I want to know at which biaxial strain in the (001) plane the volume per atom of TiV4Si3 (I4/mcm) comes to 13.131 Å³, within 0.040 Å³. To find out, I run MACE-MPA-0 calculations in MACE 0.3.16. The settings at which I am able to carry out runs are -2.4, -1.2, 0, +1.2 and +2.4 %.

My first run is at 0 %. The result is 13.414 Å³. My result is too high at this point. Since stretching a crystal usually gives it more volume, the next setting should be -1.2 %. It gives 13.228 Å³. The change was in the right direction, though not large enough. A run further on, at -2.4 %, yields 13.048 Å³. No setting meets the tolerance. The target of 13.131 Å³ lies between the results for -2.4 % and -1.2 %, which are neighbours, but neither is close enough. The closest is -2.4 %, with 13.048 Å³. A straight line between the two results reaches the target at about -1.8 %.

The table below lists all the runs I have just described, in the order in which I made them.

```
strain (%)  volume per atom (Å³)
0                         13.414
-1.2                      13.228
-2.4                      13.048
```